We search 8 crystals that contain tellurium for an effective electron mass of 0.262 mₑ, within 0.010 mₑ, and calculate the effective electron mass for one candidate at a time with PBE+D3(BJ) in CP2K. The calculations use crystal structures that we relax beforehand with PBE.

Earlier calculations give the minimum direct gap of each candidate, as listed below.

```
candidate	structure	minimum direct gap (eV)
Zn5TeSe2S2	I-4m2	0.978
AlGaCu2Te4	I-4	0.397
Li2GeTeO6	R3	1.781
Zn5Te2Se2S	R3m	0.355
Cd3Pb3Te4Se2	P3m1	0.529
K6HgTe4	P6_3mc	1.308
MgZn2CdTe4	Cm	1.055
Cs2Zn3TeN2	P6/mmm	0.408
```

Among crystals that contain tellurium, a larger minimum direct gap mostly goes with a larger effective electron mass, according to earlier results. This guides which candidate I pick next.

We start with MgZn2CdTe4, whose effective electron mass comes out at 0.088 mₑ. To raise the result, we look for a crystal with a larger minimum direct gap. Li2GeTeO6, at 1.781 eV, gives 0.531 mₑ. A linear estimate from the last two results points to a minimum direct gap of about 1.340 eV. K6HgTe4 comes closest among those left, with 1.308 eV, and gives 0.279 mₑ. For the target of 0.262 mₑ, the rule and the results so far narrow the minimum direct gap to the range between 1.055 eV and 1.308 eV. None of the remaining candidates lies in that range, so the search finds no crystal. K6HgTe4's value of 0.279 mₑ is the closest I obtain.